### Selecting one of the crystals of space group Cmc2_1 by its band gap

The search covers 11 crystals of space group Cmc2_1. The goal is a band gap within 0.10 eV of 2.26 eV, computed with r2SCAN+D3(BJ) in the unnamed code for one candidate after another. Known mean nearest-neighbour distances from earlier calculations, one per candidate:

| candidate | mean nearest-neighbour distance (Å) |
|---|---|
| PNF2 | 1.545 |
| GaInO3 | 1.909 |
| Ge2As2O | 2.055 |
| AsNF2 | 1.703 |
| In2Se3 | 2.605 |
| GaInTe3 | 2.674 |
| SiS | 2.151 |
| In2S3 | 2.480 |
| Al2InN3 | 1.929 |
| In2O3 | 2.109 |
| Ga2InN3 | 1.977 |

The choice follows a trend from earlier results for crystals of space group Cmc2_1: where the mean nearest-neighbour distance is larger, the band gap is mostly smaller.

1. We begin with PNF2. Its band gap comes out as 6.59 eV.
2. Since the value exceeds the target, we pick In2S3, with a larger mean nearest-neighbour distance of 2.480 Å. Its result is 1.76 eV.
3. Since the value falls short of the target, we pick SiS, with a smaller mean nearest-neighbour distance of 2.151 Å. Its result is 0.24 eV.
4. The result for SiS moved away from the target, against the rule of thumb, so the mean nearest-neighbour distance is not all that counts. The search continues. To raise the value, the next choice has a smaller mean nearest-neighbour distance: AsNF2, with 1.703 Å, giving 3.82 eV.
5. Drawing a straight line through the last two points gives a mean nearest-neighbour distance of about 1.898 Å for the target. GaInO3, with 1.909 Å, is the nearest remaining candidate and gives 2.25 eV.

This crystal is the one that was looked for, so the search ends after five runs.